# Share of Ba replaced by Sr required for a given mean nearest-neighbour distance in Ba5Ta2Nb2O15 (P-3m1)

For Ba5Ta2Nb2O15 (P-3m1), the share of Ba replaced by Sr is varied until the mean nearest-neighbour distance comes to 2.069 Å within 0.002 Å. Method: PBEsol, program: the unnamed code. Calculations can be carried out at 0, 40, 60, 80 and 100 % and at no other settings.

A first run at 40 % gives 2.072 Å. Too high, but one run does not show which way to go. At 60 %, 2.063 Å is obtained. Neither 40 % nor 60 % gives a result within the tolerance, although the target of 2.069 Å lies between their results and no setting exists between the two. Closest result: 2.072 Å, for 40 %. The target would be reached at about 47 % on a straight line between the two results.